Target: an electron affinity of 3.771 eV for GaAlN2 (P3m1), within 0.020 eV. Setting varied: thickness of a film with (11-20) faces. Method: PBE+D3(BJ) in CP2K. The structures used here come from an earlier relaxation with PBEsol. Values are available at 4.7, 6.3, 7.9 and 9.4 Å. Other settings have no entries.

The search begins at 7.9 Å, with a result of 3.488 eV. This is below the target, and the direction is not yet known. The next run is at 9.4 Å and gives 3.426 eV. The last step went the wrong way. The next run is at 4.7 Å, on the other side. It gives 3.780 eV. The target is met within the tolerance. The search ends after three runs.